At what biaxial strain in the (001) plane does the mean nearest-neighbour distance of ZrNiSn (half-Heusler) reach 2.6348 Å, within 0.0030 Å? Calculations with PET-MAD-S 1.6 in UPET answer the question. Runs were possible at a fixed set of values, namely -2, -1, 0, +1 and +2 %.

The first run, at 0 %, gives 2.6477 Å. The value stands too high at this point. Because stretching a crystal usually moves its atoms apart, the right move is clear. The search goes to -2 %. There it finds 2.6225 Å. Drawing a straight line through the last two results points to about -1.0 %. The closest setting we can use is -1 %. It gives 2.6349 Å. That is within the tolerance, so the search ends here.